### Biaxial strain in the (001) plane needed for a given maximum zone-centre phonon frequency without LO shift in GeSnO4 (P2_1/c)

This search varies the biaxial strain in the (001) plane for GeSnO4 (P2_1/c). The target is a maximum zone-centre phonon frequency without LO shift of 931 cm⁻¹, give or take 2 cm⁻¹. The calculations use rigid-ion Morse in LAMMPS. Calculations can be done for -0.8, 0, +0.8 and +1.6 % and for no other setting.

The first run, at 0 %, gives 915 cm⁻¹. This is too low. One run does not show which way to go. A second run at +1.6 % gives 885 cm⁻¹. A straight line through the two latest points suggests -0.85 %. Running at -0.8 %, as close as the settings allow, gives 932 cm⁻¹. This result meets the target. The search stops after three runs.